**A wanted density of states near the Fermi level among crystals that contain manganese**

Which of 9 crystals that contain manganese has a density of states near the Fermi level of 0.43 states/eV per atom, within 0.02 states/eV per atom? We calculate the density of states near the Fermi level with OFR2 in VASP 6.6.1, one candidate at a time. The table lists the volume per atom of every candidate, taken from earlier calculations.

| candidate | structure | volume per atom (Å³) |
|---|---|---|
| MnPd2Sn | Heusler | 15.928 |
| Mn2N | P-31m | 9.623 |
| MnAu2Sn | Heusler | 18.113 |
| MnNi | CsCl type | 11.980 |
| MnCo2Sn | Heusler | 12.890 |
| MnInCo2 | Heusler | 12.822 |
| MnPt2Sn | Heusler | 16.198 |
| MnAg2Sn | Heusler | 17.893 |
| MnCo2Pb | Heusler | 13.606 |

In crystals that contain manganese, a larger volume per atom usually comes with a lower density of states near the Fermi level, according to earlier results. The search relies on this.

1. The search begins with MnAg2Sn, whose density of states near the Fermi level is 0.29 states/eV per atom.
2. The value is too low. Next comes MnPd2Sn, with a smaller volume per atom of 15.928 Å³, and it gives 0.42 states/eV per atom.

The result matches the target of 0.43 states/eV per atom within the tolerance. This is the crystal the search looks for.